**Choosing the biaxial strain in the (001) plane for a wanted maximum zone-centre phonon frequency without LO shift of BaTiO3 (cubic perovskite)**

Which biaxial strain in the (001) plane brings the maximum zone-centre phonon frequency without LO shift of BaTiO3 (cubic perovskite) to 469 cm⁻¹, within 2 cm⁻¹? PET-MAD-S 1.6 calculations in UPET 0.3.1 give the answer. The only available settings are -2.4, -1.6, -0.8 and 0 %.

A first run at 0 % yields 458 cm⁻¹.

The opening run took the outermost setting and fell short of the target. This leaves a single direction open. Moving to −1.6 % gives 478 cm⁻¹.

From the last two runs, a straight line points to about −0.88 %. Running at the nearest setting, −0.8 %, gives 468 cm⁻¹.

This meets the target of 469 cm⁻¹ within tolerance, and no further runs are needed.